**Adjusting strain along [1-100] under uniaxial stress to set the density of Ti (P6/mmm)**

The question is at which strain along [1-100] under uniaxial stress the density of Ti (P6/mmm) equals 4.588 g/cm³, to within 0.004 g/cm³. It is answered by spline MEAM calculations carried out in LAMMPS. Runs are available only at the following settings: -2.4, -1.2, 0, +1.2 and +2.4 %.

Starting at 0 %, the result is 4.610 g/cm³.

Because stretching a crystal usually lowers its density, and the value obtained so far is too high, the search moves to +1.2 %. This run gives 4.589 g/cm³.

This meets the target: at +1.2 % the value is 4.589 g/cm³. The search used two runs.